Finding the thickness of a film with (110) faces that gives AlAs (zinc blende) the wanted electron affinity

For AlAs (zinc blende), we search for the thickness of a film with (110) faces that gives an electron affinity of 4.49 eV, within 0.03 eV. Each run uses PBE in PySCF. We pick the answer from 6.1, 10.1, 14.2 and 18.2 Å, because those are the only settings we can run.

At 10.1 Å, the first calculation yields 4.57 eV.

Since the value is too high and one point gives no direction, we add a run at 14.2 Å, which yields 4.50 eV.

That is within the tolerance, so no further runs are needed.